The task is to find, among 13 crystals that contain zinc, a crystal whose band gap is 3.52 eV within 0.10 eV. Each candidate is computed in turn with PBE in GPAW with local orbitals. These values were computed on structures relaxed beforehand with PBEsol. Already available for each candidate is its mean atomic mass, as listed here.

| candidate | mean atomic mass (u) |
|---|---|
| MgZn2S3 (Imm2) | 41.9 |
| ZnSiN2 (Pna2_1) | 30.4 |
| Zn2SeS (P3m1) | 60.4 |
| Zn3As2 (Pn-3m) | 69.2 |
| Zn2TeS (P3m1) | 72.6 |
| LiZnP (half-Heusler) | 34.4 |
| Zn4SeS3 (P-43m) | 54.6 |
| ZnGa2Se4 (I-4) | 74.4 |
| SrHfZnCd3Sb4 (Pm) | 115.6 |
| MgZnGeO3 (P3m1) | 35.1 |
| Mg3Zn2CdTe6 (P3m1) | 90.1 |
| Mg2ZnCdS4 (Pm) | 44.3 |
| MgZnSn2O6 (R3) | 42.3 |

Among crystals that contain zinc, earlier results show that the band gap is mostly smaller where the mean atomic mass is higher. This rule guides the search.

Starting with SrHfZnCd3Sb4, the calculation gives a band gap of 0.00 eV.

As the value falls short of the target, the next candidate should have a lower mean atomic mass. This is ZnSiN2, at 30.4 u, which gives 3.46 eV.

This is the crystal we were looking for, so the search ends.